Share of Al replaced by Ga required for a given formation energy in YAl2N3 (Cmc2_1)

Task: find the share of Al replaced by Ga at which YAl2N3 (Cmc2_1) has a formation energy of −1.155 eV/atom (tolerance 0.030 eV/atom). Calculations are run with PBEsol in VASP 6.6.1. Calculations can be carried out at 0, 25, 50, 75 and 100 % and at no other settings.

A first run at 0 % gives −1.538 eV/atom. With the first value too low and the first setting already at the edge of the range, all remaining candidates lie on one side. The run at 25 % followed, giving −1.384 eV/atom. Since the last step fell short, the setting is moved on to 50 %, which gives −1.232 eV/atom. The value moved toward the target without reaching it. At 75 %, further along, −1.081 eV/atom is obtained. The search ends without a match. 50 % and 75 % are adjacent settings whose results bracket the target of −1.155 eV/atom, yet both fall outside the tolerance. 75 % comes closest, at −1.081 eV/atom. Linear interpolation between them gives about 63 % for the target.